## Selecting crystals of space group R3m by their net spin moment per atom: a worked example

Goal: among 10 crystals of space group R3m, find one whose net spin moment per atom is 0.8 μB within 0.1 μB. Method: r2SCAN calculations in VASP, one candidate after another.

Each candidate's mean nearest-neighbour distance is known from earlier calculations. The values are:

```
candidate  mean nearest-neighbour distance (Å)
CrCuS2                                    2.28
MnCo3Ni                                   2.48
HfNb2CrC4                                 2.20
Fe2Co2Pt                                  2.51
SrTiO2                                    2.05
FeNi2Pd                                   2.51
MnAlSbS                                   2.44
CoBiO3                                    1.98
CoNi2Cu2                                  2.47
Fe2Co2Ni                                  2.48
```

Earlier results for crystals of space group R3m show that those with a larger mean nearest-neighbour distance mostly have a larger net spin moment per atom. This rule guides the choice of the next candidate.

Starting with FeNi2Pd, we obtain 1.2 μB. To lower the result, we choose a smaller mean nearest-neighbour distance. The candidate MnAlSbS (2.44 Å) gives 1.2 μB. The value exceeds the target, so a crystal with a smaller mean nearest-neighbour distance comes next. For CrCuS2, with 2.28 Å, the result is 0.8 μB. The value is within the tolerance. This crystal is therefore the one sought, and the search ends after three runs.